The mean nearest-neighbour distance is to be calculated with PBEsol in VASP, one crystal at a time, until one of 11 crystals of space group I-4 is found with a value of 2.444 Å, within 0.030 Å. The table gives the known mean atomic mass of all candidates.

| candidate | mean atomic mass (u) |
|---|---|
| AgSiBO4 | 30 |
| CuAg2AsS4 | 60 |
| AlGaIn2As4 | 78 |
| MgSi2GeAs4 | 57 |
| Hf2NbAlO8 | 50 |
| Li2AlBS4 | 22 |
| ZnGa2Se4 | 74 |
| Ga5Sb4As | 91 |
| Cr2AgBiO8 | 46 |
| AlGaCdS4 | 48 |
| MgCdPb2Sb4 | 130 |

The choice of candidates is guided by a trend seen in earlier results for crystals of space group I-4: where the mean atomic mass is higher, the mean nearest-neighbour distance is mostly larger as well.

1. Candidate 1 is Cr2AgBiO8, giving 1.792 Å.
2. The result lies below the target, which points to a higher mean atomic mass. The next candidate is Ga5Sb4As, with 91 u, and it gives 2.554 Å.
3. Joining the last two results by a straight line gives a mean atomic mass of roughly 85 u for the target. The nearest candidate left is AlGaIn2As4 (78 u), and it gives 2.503 Å.
4. A straight line through the last two results puts the target at a mean atomic mass of about 63 u. Of the remaining candidates, CuAg2AsS4 comes nearest (60 u), and it gives 2.307 Å.
5. The straight line through the two latest results reaches the target at a mean atomic mass near 73 u, so ZnGa2Se4, at 74 u the nearest remaining choice, is calculated next. It gives 2.427 Å.

This value satisfies the tolerance, and the search among the crystals stops with this one.